## Search among sheets that contain molybdenum for a wanted density of states near the Fermi level

The question was which of 8 sheets that contain molybdenum would give a density of states near the Fermi level of 0.612 states/eV per atom, with a tolerance of 0.009 states/eV per atom. Candidates were calculated one after the other with rVV10 in the unnamed code. We started from the mean nearest-neighbour distance of the candidates, which earlier calculations had already provided, as given below.

| candidate | form | mean nearest-neighbour distance (Å) |
|---|---|---|
| TaWMoS6 | single layer | 2.4437 |
| TaMo4Se10 | 2 layers | 2.5711 |
| TaMo3Se8 | 2 layers | 2.5754 |
| TaMoSe4 | 5 layers | 2.5940 |
| NbMoS4 | 2 layers | 2.4531 |
| ReMoSeS3 | 3 layers | 2.4384 |
| VMoO5 | 2 layers | 1.7330 |
| Nb2W2MoS10 | single layer | 2.4457 |

Previous results for sheets that contain molybdenum pointed to a higher density of states near the Fermi level in those with a larger mean nearest-neighbour distance, and this served as the guide for the search. The search began with TaWMoS6. Its density of states near the Fermi level was calculated as 0.331 states/eV per atom. The value fell short of the target, so the search turned to a crystal with a larger mean nearest-neighbour distance, TaMoSe4 at 2.5940 Å. The result was 0.613 states/eV per atom. This crystal met the requirement, and no further candidates were checked.